We ask at which biaxial strain in the (001) plane the volume per atom of CsBr (rock salt) reaches 45.3 Å³, within 0.3 Å³. PBE+D4 calculations in VASP 6.6.1 answer this. Calculations are available only at -4.5, -3, -1.5 and 0 %.

A first run at 0 % yields 48.6 Å³. The value so far is too high. Since stretching a crystal usually gives it more volume, the next run uses −3 %. It gives 46.1 Å³. A straight line through the last two runs reaches the target at about −4.0 %. The nearest available setting is −4.5 %. It gives 44.8 Å³. Between the neighbouring settings −4.5 % and −3 %, the result passes through the target of 45.3 Å³. Neither setting is within the tolerance. The nearest result is 44.8 Å³ at −4.5 %. By linear interpolation, the target would be reached at about −3.9 %.

Below, the runs appear in the order in which they were carried out.

| strain (%) | volume per atom (Å³) |
|---|---|
| 0 | 48.6 |
| −3 | 46.1 |
| −4.5 | 44.8 |